Which of the crystals of space group P31m has the wanted volume per atom

Which of 10 crystals of space group P31m has a volume per atom of 26.57 Å³, within 0.70 Å³? The volume per atom is calculated for one candidate at a time with rev-vdW-DF2 in CP2K. Below, the mean atomic mass is listed for each candidate. These values are already known.

```json
[
  {"candidate": "Hf3Se5S", "mean atomic mass (u)": 106.9},
  {"candidate": "CdHg5S6", "mean atomic mass (u)": 109.0},
  {"candidate": "Sc3Al2InN6", "mean atomic mass (u)": 32.3},
  {"candidate": "Ta2WMo3C3N3", "mean atomic mass (u)": 76.0},
  {"candidate": "Ta2Nb3WC3N3", "mean atomic mass (u)": 75.2},
  {"candidate": "ZrHfBr3Cl3", "mean atomic mass (u)": 77.0},
  {"candidate": "Y3Al2InN6", "mean atomic mass (u)": 43.3},
  {"candidate": "B6AsP2N3", "mean atomic mass (u)": 20.3},
  {"candidate": "Hf3SeS5", "mean atomic mass (u)": 86.1},
  {"candidate": "Al2Ga3InN6", "mean atomic mass (u)": 38.5}
]
```

For crystals of space group P31m, previous calculations show a trend: the mean atomic mass and the volume per atom mostly rise together. A higher mean atomic mass therefore suggests a larger volume per atom.

The first candidate is Sc3Al2InN6, with a volume per atom of 13.20 Å³. To raise the result, we choose Hf3SeS5, whose mean atomic mass of 86.1 u is higher. The calculation gives 22.11 Å³. Too low. The next candidate should have a higher mean atomic mass, so we take Hf3Se5S (106.9 u). Its result is 24.39 Å³. This is too low, so a crystal with a higher mean atomic mass is next: CdHg5S6, with 109.0 u. It gives 26.71 Å³. Its value matches the target of 26.57 Å³ within the tolerance, so this is the crystal the search looked for.